You vary the biaxial strain in the (11-20) plane for Zn2In2CdO6 (R3m) until its mean nearest-neighbour distance comes to 2.0433 Å within 0.0010 Å. The calculations run in VASP with PBEsol. For this task, you pick your runs from -1.6, -0.8, 0, +0.8 and +1.6 % and from nothing else.

Run one uses −0.8 % and returns 2.0358 Å. So far the result is too low. We know that stretching a crystal usually moves its atoms apart. This tells us which side to search, and the next run uses 0 %, which gives 2.0429 Å. That meets the target within the tolerance. The search ends here, after two runs.